# Adjusting pressure to reach a target Fermi velocity in TaSe2 (R3m)

For TaSe2 (R3m), we look for the pressure that gives a Fermi velocity of 3.132 ×10⁵ m/s within 0.020 ×10⁵ m/s. The Fermi velocity is calculated with MS-B86bl, using VASP. The crystal structures were relaxed beforehand with a different method, r2SCAN+D3(BJ). For this question, the set of allowed settings is fixed: 0, 2, 4, 6 and 8 GPa.

The first run, at 2 GPa, gives 2.866 ×10⁵ m/s. Too low. A single run does not say which way to change the setting, so the next run is at 4 GPa. It gives 2.984 ×10⁵ m/s.

A straight line through the last two runs reaches the target at about 6.5 GPa. The nearest available setting is 6 GPa, and it gives 3.077 ×10⁵ m/s. The linear estimate from the last two runs is about 7.2 GPa. At 8 GPa, the nearest available setting, the result is 3.144 ×10⁵ m/s. No further runs are needed, because this value is within the tolerance. In total, the search took four runs.